**A crystal with a target band gap among crystals that contain gallium**

Which of 11 crystals that contain gallium has a band gap of 3.89 eV, within 0.20 eV? I worked through them one at a time with PBE0 calculations in VASP 6.6.1. I took the crystal structures from an earlier relaxation with PBEsol and did not relax them again. The table below gives the known mean atomic mass of each candidate.

| candidate | mean atomic mass (u) |
|---|---|
| ZnGa2S4 (Aem2) | 47.6 |
| Lu2GaInO6 (R3) | 63.0 |
| ScGaO3 (P6_3/mmc) | 32.5 |
| Al2Ga3Sb4As (Imm2) | 82.5 |
| YSc4GaN6 (P4mm) | 35.2 |
| LuGaIn2O6 (R3) | 57.0 |
| Al3Ga2SbAs4 (R3m) | 64.2 |
| ScGaN2 (P-4m2) | 35.7 |
| Ga5InAs4P2 (Pm) | 68.8 |
| Al3GaO6 (R-3) | 24.7 |
| Sc2AlGaO6 (P-6m2) | 28.3 |

Among crystals that contain gallium, a higher mean atomic mass has mostly gone with a smaller band gap in earlier results. I relied on that when picking candidates.

For Al3Ga2SbAs4, my first candidate, the band gap is 1.76 eV. That is too low. The next candidate has a lower mean atomic mass. It is ZnGa2S4, at 47.6 u, and it gives 3.89 eV. This is the one, and the search ends here.